Using LDA in VASP 6.6.1, we look for the strain along [0001] under uniaxial stress at which Ta3AlC2 (P6_3/mmc) reaches a mean nearest-neighbour distance of 2.2735 Å, allowing 0.0020 Å either way. Runs can only be done at the following settings: -3, -1.5, 0, +1.5 and +3 %.

The first run, at 0 %, gives 2.2803 Å. So far the result is too high. The physics helps here: stretching a crystal usually moves its atoms apart. Following that, we go to -3 %, which gives 2.2661 Å. Drawing a straight line through the last two results puts the target near -1.4 %. We run the closest setting, -1.5 %, and get 2.2729 Å. That lands within the tolerance, so we are done after three runs.